## Identifying a candidate with the required substitution energy among sulfur-doped crystals

The aim is to find which of 16 sulfur-doped crystals has a substitution energy of -1.5 eV, to within 0.3 eV. The substitution energy is calculated for one candidate at a time with HSE06 in the unnamed code.

The change in volume per atom of each candidate is known from earlier calculations and is listed below.

```
candidate,crystal structure,defect,change in volume (%)
Li7TaO6,R3,"S-doped, cell of 56 atoms",3.470
SrSiO3,cubic perovskite,"S-doped, cell of 40 atoms",9.101
Y4HfN5,I4/m,"S-doped, cell of 30 atoms",3.077
Y3SnC,Pm-3m,"S-doped, cell of 35 atoms",2.128
Ba2NaTa3O9,P-3m1,"S-doped, cell of 30 atoms",2.987
InCuO2,R-3m,"S-doped, cell of 28 atoms",3.801
TiSe,NiAs type,"S-doped, cell of 36 atoms",-0.611
Bi2SeO2,I4/mmm,"S-doped, cell of 25 atoms",-0.952
Ba2IrO4,I4/mmm,"S-doped, cell of 35 atoms",3.189
TaC,rock salt,"S-doped, cell of 54 atoms",1.664
Ga2In5As5P2,R3m,"S-doped, cell of 42 atoms",0.694
In7Sb2As5,C2/m,"S-doped, cell of 28 atoms",-1.550
BaCu4As2,R-3m,"S-doped, cell of 28 atoms",-0.663
Ba3SnO,Pm-3m,"S-doped, cell of 40 atoms",3.678
YCuO2,R-3m,"S-doped, cell of 52 atoms",1.768
BeSiN2,Pna2_1,"S-doped, cell of 64 atoms",1.973
```

The choice is guided by earlier results for sulfur-doped crystals, in which a larger change in volume per atom usually accompanies a higher substitution energy.

The search starts with S-doped TiSe, which gives -0.6 eV.

This is too high, so a crystal with a smaller change in volume per atom comes next: S-doped In7Sb2As5, whose change in volume per atom is -1.550 %. It gives -1.5 eV.

That matches the target of -1.5 eV to within tolerance, so this crystal is the one sought, found after two runs.